To find the biaxial strain in the (0001) plane that brings the volume per atom of Ti (hcp) to 16.9 Å³ (within 0.1 Å³), I ran a series of PBEsol calculations in VASP. My runs are limited to -1.5, 0, +1.5 and +3 %, with nothing in between.

My first run was at 0 %, which gives 16.6 Å³.

The current value is too low. I went to +1.5 % because stretching a crystal usually gives it more volume, and that run returned 16.9 Å³.

Since this is within the tolerance, I ended the search here.